## Which of the crystals of three elements meets a minimum direct gap target

Aim: among 14 crystals of three elements, find one with a minimum direct gap of 3.72 eV, within 0.10 eV. Candidates are calculated one by one with WC in SIESTA. The crystal structures were relaxed beforehand with PBEsol. The mean atomic mass is already known for each candidate:

<table>
<tr><th>candidate</th><th>structure</th><th>mean atomic mass (u)</th></tr>
<tr><td>AlGa7As8</td><td>P3m1</td><td>69.65</td></tr>
<tr><td>Si3Ge3N8</td><td>C2</td><td>29.59</td></tr>
<tr><td>GaCuTe2</td><td>I-42d</td><td>97.12</td></tr>
<tr><td>SrGa2As2</td><td>P2_1/c</td><td>75.38</td></tr>
<tr><td>YNbO4</td><td>P2/c</td><td>40.97</td></tr>
<tr><td>ScB4N5</td><td>R3m</td><td>15.82</td></tr>
<tr><td>CaCd2As2</td><td>P-3m1</td><td>82.95</td></tr>
<tr><td>Mg3Br4F2</td><td>I4/mmm</td><td>47.84</td></tr>
<tr><td>Tl3AsSe3</td><td>R3m</td><td>132.14</td></tr>
<tr><td>HfSnO4</td><td>Pnc2</td><td>60.20</td></tr>
<tr><td>Mg2SiO4</td><td>spinel</td><td>20.10</td></tr>
<tr><td>GaInN2</td><td>P3m1</td><td>53.14</td></tr>
<tr><td>LaAlO3</td><td>cubic perovskite</td><td>42.78</td></tr>
<tr><td>Sc3AlN4</td><td>P-6m2</td><td>27.23</td></tr>
</table>

Guide for the search: in crystals of three elements, earlier results pair a higher mean atomic mass mostly with a smaller minimum direct gap.

Starting with LaAlO3, the minimum direct gap comes out as 3.56 eV.

Since the value is below the target, YNbO4 follows, with its lower mean atomic mass of 40.97 u. It gives 3.66 eV.

That matches the target within tolerance. The search ends with this crystal.